We look for the pressure that brings the volume per atom of MgAgAuSn (F-43m) to 18.13 Å³, with a tolerance of 0.04 Å³, using PBEsol calculations in ABINIT 10.8.3. The runs are restricted to 0, 1.5, 3 and 4.5 GPa, and no other settings can be used.

Starting at 3 GPa, we obtain 18.37 Å³. Our value is too high. It is known that pressure lowers the volume per atom, so the search continues with 4.5 GPa. This gives 18.11 Å³. This result is close enough to the target, so no further runs are needed.